## A search among films that contain lutetium for a chosen density of states near the Fermi level

Using PBEsol in the unnamed code, I calculated the density of states near the Fermi level for one candidate at a time, to find which of 11 films that contain lutetium reaches 1.672 states/eV per atom within 0.060 states/eV per atom.

From earlier calculations, the mean nearest-neighbour distance of every candidate is already known. The values are as follows.

```
candidate,crystal structure,film,mean nearest-neighbour distance (Å)
Ba2LuCu3O6(101),P4/mmm,3.6 Å,1.99
Lu4Zn2CuIr(10-10),R-3m,6.9 Å,2.79
Lu2AlGaB8(010),Amm2,9.2 Å,1.95
Lu3Hf2(0001),–,"13 Å, Hf at the surface",3.16
LuS(001),rock salt,10.6 Å,2.61
LaLu(11-20),WC type,10.6 Å,3.40
LuScS2(001),–,"11 Å, Sc at the surface",2.57
LuScSb(101),–,"7 Å, Lu at the surface",2.95
La2Lu3(0001),–,"13 Å, La at the surface",3.38
LuYS2(001),–,"11 Å, Y at the surface",2.67
Lu3Y2(0001),–,"13 Å, Y at the surface",3.35
```

Earlier results for films that contain lutetium show that those with a larger mean nearest-neighbour distance mostly have a higher density of states near the Fermi level. I used this to guide the choice of candidates.

1. I began with La2Lu3(0001), whose density of states near the Fermi level came out as 1.796 states/eV per atom.
2. That is too high, so I took a crystal with a smaller mean nearest-neighbour distance next: Lu3Y2(0001), with a mean nearest-neighbour distance of 3.35 Å. It gave 2.162 states/eV per atom.
3. The value for Lu3Y2(0001) departed from the target rather than approaching it. The mean nearest-neighbour distance therefore cannot be all that matters, but the search continued. As the value was too high, I moved to LuScSb(101), whose mean nearest-neighbour distance of 2.95 Å is smaller. It gave 1.655 states/eV per atom.

That result identifies the crystal I was looking for, and no further candidates were examined.